Among 11 films that contain magnesium, we seek one whose surface energy is 1.14 J/m² within 0.09 J/m², calculating candidates one by one with MACE-MPA-0+D3(BJ) in MACE. Earlier calculations give the mean nearest-neighbour distance of each candidate, as listed in the table below.

```json
[
  {"candidate": "Mg5CdO6(100)", "crystal structure": "C2/m", "film": "4.6 Å", "mean nearest-neighbour distance (Å)": 2.077},
  {"candidate": "MgTe(11-20)", "crystal structure": "wurtzite", "film": "6.8 Å", "mean nearest-neighbour distance (Å)": 2.745},
  {"candidate": "MgBeO2(11-20)", "crystal structure": "P3m1", "film": "9.1 Å", "mean nearest-neighbour distance (Å)": 1.681},
  {"candidate": "MgCd4Te2Se3(11-20)", "crystal structure": "R3m", "film": "6.6 Å", "mean nearest-neighbour distance (Å)": 2.640},
  {"candidate": "Mg3Zn2O5(110)", "crystal structure": "I4/mmm", "film": "6.4 Å", "mean nearest-neighbour distance (Å)": 2.113},
  {"candidate": "LaMg2TaO6(11-20)", "crystal structure": "R-3", "film": "5.6 Å", "mean nearest-neighbour distance (Å)": 1.952},
  {"candidate": "MgZnPI(11-20)", "crystal structure": "P3m1", "film": "8.5 Å", "mean nearest-neighbour distance (Å)": 2.414},
  {"candidate": "MgZn2O3(010)", "crystal structure": "Imm2", "film": "19.4 Å", "mean nearest-neighbour distance (Å)": 1.959},
  {"candidate": "MgSiN2(110)", "crystal structure": "I-42d", "film": "6.5 Å", "mean nearest-neighbour distance (Å)": 1.780},
  {"candidate": "Mg2Ge3O8(100)", "crystal structure": "C2/m", "film": "4.9 Å", "mean nearest-neighbour distance (Å)": 1.894},
  {"candidate": "MgZnSe2(11-20)", "crystal structure": "P3m1", "film": "4.1 Å", "mean nearest-neighbour distance (Å)": 2.422}
]
```

In earlier results for films that contain magnesium, the mean nearest-neighbour distances and surface energies have mostly moved in opposite directions, a larger mean nearest-neighbour distance usually meaning a lower surface energy. The selection follows this pattern.

Starting with Mg5CdO6(100), one obtains a surface energy of 2.67 J/m². Being too high, the result points towards a larger mean nearest-neighbour distance. The choice falls on MgTe(11-20) (2.745 Å), which gives 0.46 J/m². Of the candidates not yet calculated, MgCd4Te2Se3(11-20), with a mean nearest-neighbour distance of 2.640 Å, lies nearest to the linear estimate of 2.539 Å. It gives 0.41 J/m². Against expectation, MgCd4Te2Se3(11-20) lies further from the target than before, which shows that the mean nearest-neighbour distance alone does not decide the outcome. We proceed with the search. As the result falls short of the target, the next candidate should have a smaller mean nearest-neighbour distance. MgZnPI(11-20), with 2.414 Å, yields 0.43 J/m². The value lies below the target, and Mg3Zn2O5(110), whose mean nearest-neighbour distance of 2.113 Å is smaller, is tried next. The result is 1.17 J/m². As the value lies within the tolerance of the target, this crystal is the one sought, found after five runs.